Here the search runs over 14 crystals of the Cu3Au type. The aim is a Fermi velocity of 2.14 ×10⁵ m/s, within 0.30 ×10⁵ m/s, and each candidate is calculated separately with PW91 in FLEUR. A word on the structures: they were relaxed with PBEsol before the calculations reported here.

The following table lists the known mean atomic mass of every candidate.

```
candidate,mean atomic mass (u)
ZnPt3,162.7
TaCo3,89.4
Ag3Sb,111.3
GaFe3,59.3
RhRu3,101.5
CuAu3,163.6
Ni3Ge,62.2
Cr3Ge,57.2
YIn3,108.3
Mn3Ge,59.4
IrRu3,123.9
NiMo3,86.6
Ni3Pt,92.8
Fe3Ni,56.6
```

Within crystals of the Cu3Au type, earlier results show a higher mean atomic mass mostly paired with a higher Fermi velocity, and this is what guides the choice here.

1. The first candidate is YIn3, whose Fermi velocity comes out as 7.26 ×10⁵ m/s.
2. This is too high, so the next candidate should have a lower mean atomic mass: Cr3Ge, with a mean atomic mass of 57.2 u. It gives 2.38 ×10⁵ m/s.

The result meets the target of 2.14 ×10⁵ m/s within the tolerance, and this crystal is the one sought.